Targeting a specified mean nearest-neighbour distance in TiS2 (single layer) through control of share of S replaced by Se

This search seeks the share of S replaced by Se for which TiS2 (single layer) has a mean nearest-neighbour distance of 2.404 Å, with a tolerance of 0.005 Å. Each run is a GFN1-xTB calculation performed in tblite. Within this study, a crystal can be evaluated at 0, 25, 50, 75 and 100 % only.

At 25 %, the initial calculation yields 2.389 Å.

This is below the target, and a single run does not show in which direction to move. A second run is therefore made at 75 %, giving 2.417 Å.

A straight line through the last two results reaches the target at about 52 %. The nearest available setting, 50 %, gives 2.402 Å.

This is within the tolerance around the target, and no further runs are needed. The search required three runs in total.